A search over biaxial strain in the (001) plane for a chosen strain normal to the plane of Cu3AsS4 (Pmn2_1)

For Cu3AsS4 (Pmn2_1), the question was at which biaxial strain in the (001) plane its strain normal to the plane would equal 0.83 %, to within 0.10 %. Runs with PBEsol+D3(BJ) in SIESTA were made to answer it. Runs could be performed only at -1.6, -0.8, +0.8 and +1.6 %.

A first run was made at −0.8 % and gave 0.57 %.

Because a crystal that is stretched in a plane usually gets thinner across it, and the value obtained so far was too low, the appropriate next setting was −1.6 %. It gave 1.15 %. No setting met the tolerance. The neighbouring settings −1.6 % and −0.8 % bracketed the target of 0.83 %, and the nearer result came from −0.8 %, at 0.57 %. Linear interpolation between them placed the target at about −1.16 %.